## Search over biaxial strain in the (0001) plane for a wanted mean nearest-neighbour distance of TaWMo2C4 (P3m1)

What biaxial strain in the (0001) plane brings the mean nearest-neighbour distance of TaWMo2C4 (P3m1) to 2.1891 Å, within 0.0020 Å? This was settled by calculations with r2SCAN, using VASP. Calculations are restricted to the settings -1, 0, +1 and +2 %, and no others can be run.

A first run was made at 0 % and gave 2.1989 Å.

The run so far gave a value that is too high, and stretching a crystal usually moves its atoms apart. This points towards -1 %, which was run next and gave 2.1890 Å.

This lies within the tolerance, and the search was stopped after two runs.